The question is which of 9 crystals of space group I-42m reaches a minimum direct gap of 0.30 eV, to within 0.07 eV. Each candidate is calculated separately with revPBE, using GPAW 26.7.0. Before these calculations, the structures had been relaxed with PBEsol, which is a different method.

For every candidate, the mean atomic mass is already known. It is listed in the table below.

```
candidate   mean atomic mass (u)
SrSn2PbO6                     63
ZnTl2GeSe4                   108
SrCaSn2O6                     46
K3VO4                         29
SrTi2PbO6                     49
SrHf2PbO6                     75
Cs3VO4                        64
Na3VO4                        23
BaSrZr2O6                     50
```

Among crystals of space group I-42m, a higher mean atomic mass mostly goes with a smaller minimum direct gap, as earlier results show. We use this to choose among the candidates.

The first candidate is BaSrZr2O6. Its minimum direct gap comes out as 3.64 eV.

To lower the result, we choose a higher mean atomic mass. The candidate ZnTl2GeSe4 (108 u) gives 0.33 eV.

This result is within the tolerance, so this is the crystal being sought.